This entry searches 9 films with (10-10) faces for one with a surface energy of 2.295 J/m², allowing 0.100 J/m². I calculate candidates in turn with PBE, using VASP 6.6.1. The mean nearest-neighbour distance of each candidate is known from earlier calculations and is listed below.

| candidate | crystal structure | film | mean nearest-neighbour distance (Å) |
|---|---|---|---|
| ZrTi2N3(10-10) | P-3m1 | 10.7 Å | 2.06 |
| CoPt(10-10) | R-3m | 5.5 Å | 2.51 |
| CuSe(10-10) | NiAs type | 10.1 Å | 2.55 |
| MgTe(10-10) | NiAs type | 14.7 Å | 2.95 |
| Cu3AuSn4(10-10) | P-3m1 | 3.7 Å | 2.61 |
| Ta2NbC3(10-10) | P-3m1 | 11.0 Å | 2.13 |
| Sc2AlN3(10-10) | P-3m1 | 10.8 Å | 2.04 |
| MnNiTe2(10-10) | P-3m1 | 14.1 Å | 2.67 |
| Pd(10-10) | hcp | 14.4 Å | 2.73 |

For films with (10-10) faces, earlier results suggest that a larger mean nearest-neighbour distance mostly goes with a lower surface energy, and the choice of candidates follows this.

The calculation for MgTe(10-10), the first candidate, gives 0.406 J/m².

Too low, so I pick CoPt(10-10), whose mean nearest-neighbour distance is smaller at 2.51 Å. Its result is 1.889 J/m².

The result is below the target. I turn to a crystal with a smaller mean nearest-neighbour distance, Ta2NbC3(10-10) (2.13 Å), which gives 3.247 J/m².

Summary after three runs: the search found no crystal. With 2.295 J/m² as the target, the search rule and the results in hand place the wanted mean nearest-neighbour distance between 2.13 Å and 2.51 Å, and no remaining candidate has a value there. The closest result was 1.889 J/m², for CoPt(10-10).